We sought the biaxial strain in the (11-20) plane at which the density of Sr2LaRuO6 (R-3) reaches 5.723 g/cm³, within 0.020 g/cm³, using MACE-MPA-0 calculations in MACE. Only the settings -3, -1.5, 0, +1.5 and +3 % are accessible in the present set of runs.

A first calculation at 0 % results in 5.614 g/cm³. At this stage the result was too low. It is known that stretching a crystal usually lowers its density, so -1.5 % was chosen next, giving 5.713 g/cm³. No further settings were tried, as this value falls within the tolerance. The search thus required two runs.